Which of these 14 crystals of space group Pmn2_1 has a Young's modulus of 221.1 GPa, within 7.0 GPa? The Young's modulus is calculated with MACE-MPA-0 in MACE, one candidate at a time. The volume per atom of every candidate is already known from earlier calculations:

```
candidate	volume per atom (Å³)
In2TeSe	31.76
Mn2PtRuSb2	17.90
Pd2SiGe	15.52
CoPdSiGe	14.00
TiCu2Mo	14.13
VCoAs2	14.67
ZrRuN	13.31
WSnO5	14.52
Ti2CoNiSi2	13.18
Pt2SiGe	15.96
HfWO5	14.73
Ni2SiGe	12.85
Mn2SiB	10.12
VNiAs2	14.94
```

In earlier results for crystals of space group Pmn2_1, the ones with a larger volume per atom have mostly had a lower Young's modulus. We use this to pick the next candidate. The search begins with WSnO5, at 158.7 GPa. The result is below the target, so the next candidate should have a smaller volume per atom. Mn2SiB, with 10.12 Å³, comes out at 221.0 GPa. This is the crystal the search was after, found after two runs.